Search among crystals of space group P3m1 for a target maximum zone-centre phonon frequency without LO shift

This report covers a search among 13 crystals of space group P3m1 for a maximum zone-centre phonon frequency without LO shift of 1088.52 cm⁻¹ within 20.00 cm⁻¹. Each candidate is calculated separately with PET-OMat-S in UPET 0.3.1.

Table of mean nearest-neighbour distances for all candidates, taken from earlier calculations:

```
candidate   mean nearest-neighbour distance (Å)
HgZnTe2                                    2.73
GaAlP2                                     2.38
ScGaInN3                                   2.23
Li3Cu5                                     2.58
Be3Cd3TeS5                                 2.29
Cr7WN8                                     2.01
CdCu3O4                                    1.99
Si2Ge3Pb                                   2.48
CuAuPd2                                    2.69
Al2InBi3                                   2.82
Zr3Nb3C4                                   2.23
Zn5HgTeSe5                                 2.52
Ga2B2PN3                                   1.72
```

For crystals of space group P3m1, earlier results link a larger mean nearest-neighbour distance to a mostly lower maximum zone-centre phonon frequency without LO shift. The next candidate is chosen on that basis.

1. The search begins with GaAlP2, for which the result is 424.77 cm⁻¹.
2. The result is too low. Ga2B2PN3, with a smaller mean nearest-neighbour distance (1.72 Å), follows and gives 1079.49 cm⁻¹.

This crystal meets the target, and no further candidates need to be checked.